At which biaxial strain in the (010) plane does the density of ZrTiSnPb3O9 (Cm) come to 8.42 g/cm³, within 0.01 g/cm³? This is answered with calculations in VASP, using r2SCAN. The available settings are limited to -1.5, -1, -0.5 and 0 %.

The first run is at 0 %. It gives 8.25 g/cm³. The last value was too low. It is known that stretching a crystal usually lowers its density. We therefore try -0.5 %. With this setting the result is 8.31 g/cm³. The last two runs define a straight line. That line meets the target at about -1.42 %. The next run is at the nearest available setting, -1.5 %, and gives 8.42 g/cm³. That meets the target of 8.42 g/cm³. No further runs are needed.

Here is the complete list of runs described above. They appear in the order in which they were carried out.

```
strain (%),density (g/cm³)
0,8.25
-0.5,8.31
-1.5,8.42
```